# Which crystal to pick among crystals that contain zinc for a target minimum optical phonon frequency

We looked for a crystal among 11 crystals that contain zinc whose minimum optical phonon frequency is 91.5 cm⁻¹, within 3.0 cm⁻¹, calculating one candidate at a time using SevenNet-0 in SevenNet. Previous calculations already provide the bulk modulus for all candidates. They are collected in the table.

```
candidate          bulk modulus (GPa)
Zn4Cd3O7 (Imm2)                   114
ZnInNiSb (P3m1)                    68
ZnIn4GeN6 (Cm)                    126
Zn2CuGeO4 (R3m)                   103
Mg2Zn3O5 (I-4m2)                  122
Mg2Zn3O5 (Cm)                     122
ZnSnTeSe (R3m)                     40
Zn3Hg2Se5 (Imm2)                   49
ZnCd2HgTe4 (P3m1)                  35
MgZnCd3Te5 (R3m)                   36
MgZn2CdTe4 (Cm)                    38
```

Within crystals that contain zinc, the bulk modulus and the minimum optical phonon frequency have mostly risen together in earlier results: a higher bulk modulus, a higher minimum optical phonon frequency. That helps decide where to look.

Starting with Zn4Cd3O7, the calculated minimum optical phonon frequency is 40.8 cm⁻¹. That is too low, so a crystal with a higher bulk modulus comes next: Mg2Zn3O5 (I-4m2), with a bulk modulus of 122 GPa. It gives 93.4 cm⁻¹. That matches the target of 91.5 cm⁻¹, and the search ends with this crystal.